Among 9 crystals of space group P-3m1, we look for a band gap of 0.4 eV within 0.1 eV. Candidates are run one after another with rev-vdW-DF2 in Quantum ESPRESSO. Before these calculations, the crystal structures were relaxed with PBE. Below, every candidate appears with its known mean atomic mass.

```
candidate  mean atomic mass (u)
SrMg2P2                    39.6
Ba6Bi2PN                  128.7
Nb2WC3                     67.6
Al3RhRu2                   64.3
AlGaCu2O4                  36.0
SrMg2Sb2                   76.0
SrMg2N2                    32.8
SrMg2Bi2                  110.8
Al3CoRu2                   57.0
```

Earlier results for crystals of space group P-3m1 show that those with a higher mean atomic mass mostly have a smaller band gap. This guides the choice of candidates.

First up is AlGaCu2O4: 1.2 eV.

The value lies above the target. Next is SrMg2Sb2, whose mean atomic mass of 76.0 u is higher, and it gives 1.0 eV.

Above target, so we choose a higher mean atomic mass. SrMg2Bi2 (110.8 u) gives 0.5 eV.

This crystal is the one sought, so the search ends after three runs.